Search among crystals that contain manganese for a chosen volume per atom

Among 13 crystals that contain manganese, one is sought whose volume per atom lies within 0.20 Å³ of 12.58 Å³. Candidates are calculated one after the other, using PBE+U in VASP 6.6.1. The table below gives the known mean atomic mass of every candidate.

\begin{tabular}{lr}
\hline
candidate & mean atomic mass (u) \\
\hline
Mn3FeAg2O8 (Pmc2\_1) & 40 \\
Nb6MnTl2O18 (P-3m1) & 48 \\
Mn3PbO7 (P2\_1/m) & 44 \\
MnFeNi4O8 (F-43m) & 34 \\
BaMn4InO7 (Cmc2\_1) & 45 \\
Rb2Mn6O7 (P4\_2/mnm) & 41 \\
NbMnPb2O6 (P2\_1/m) & 66 \\
MnFe3Cu4O8 (R-3m) & 38 \\
MnCu2O3 (Pmmn) & 38 \\
MnNiAgO4 (Imma) & 41 \\
TaMnAgO4 (P4\_322) & 58 \\
Mn2SbPO6 (Cmcm) & 36 \\
MnTl6O4 (P6\_3mc) & 122 \\
\hline
\end{tabular}

The choice is guided by earlier results for crystals that contain manganese. In these, a higher mean atomic mass mostly comes with a larger volume per atom.

The first candidate is Nb6MnTl2O18. Its volume per atom comes out at 15.48 Å³. Above the target. The search turns to Mn2SbPO6, whose mean atomic mass is 36 u, a lower value. Its result is 13.78 Å³. A straight line through the last two results puts the target at a mean atomic mass of about 28 u. Of the candidates left, MnFeNi4O8 comes nearest, with 34 u. It gives 10.52 Å³. This search ends with no crystal found. It used three runs. The wanted mean atomic mass is expected between 34 u and 36 u, based on the results and the search rule. The candidates not yet computed all fall outside that range. The best result is 13.78 Å³, obtained for Mn2SbPO6.